**Selection of a crystal by ionisation energy from films with (001) faces**

Among 12 films with (001) faces, a crystal with an ionisation energy of 6.3 eV, within 0.2 eV, was sought. Candidates were calculated one after another with PBE in GPAW.

Values of the band gap, taken from earlier calculations, were available for all candidates and are listed below.

```
candidate     crystal structure                     film  band gap (eV)
CsKH2(001)                    –  11 Å, Cs at the surface           1.21
ZrGeO4(001)              I4_1/a                    5.3 Å           3.48
AlPO4(001)                 P2_1                    4.5 Å           5.50
TiO2(001)              I4_1/amd                    7.3 Å           1.57
CsI3(001)                  Pnma                   10.5 Å           1.92
CsAlBr4(001)               Pnma                   15.4 Å           4.14
ZnP2O6(001)                C2/c                    4.7 Å           2.73
SnS2(001)                 Fd-3m                    5.3 Å           1.15
Si3GeO8(001)               Immm                    9.2 Å           2.10
Ge3SO5(001)                   –   11 Å, S at the surface           1.57
Ag2CO3(001)              P2_1/m                    5.0 Å           1.50
Si2Ge(001)                 C2/m         22.5 Å, H-capped           0.54
```

Earlier results for films with (001) faces had shown that those with a larger band gap mostly had a higher ionisation energy. This guided the choice of candidates.

The first candidate, CsKH2(001), gave an ionisation energy of 1.9 eV.

A result that low called for a larger band gap. The next candidate, CsAlBr4(001), with a band gap of 4.14 eV, gave 7.0 eV.

Following a straight line through the two latest results, the target lay at a band gap of about 3.74 eV. ZrGeO4(001), at 3.48 eV, was the nearest of those left and gave 7.4 eV.

ZrGeO4(001) did not follow the expected trend. Its result lay further from the target, showing that more than the band gap mattered, and the search continued from there. A result that high called for a smaller band gap. The next candidate, ZnP2O6(001), with a band gap of 2.73 eV, gave 8.2 eV.

Contrary to the rule of thumb, ZnP2O6(001) gave a result further from the target. The band gap evidently did not decide everything, and the search continued. Since the value was above the target, the search moved to a smaller band gap with TiO2(001), at 1.57 eV, which gave 6.3 eV.

This crystal was the one sought, and no further candidates were examined.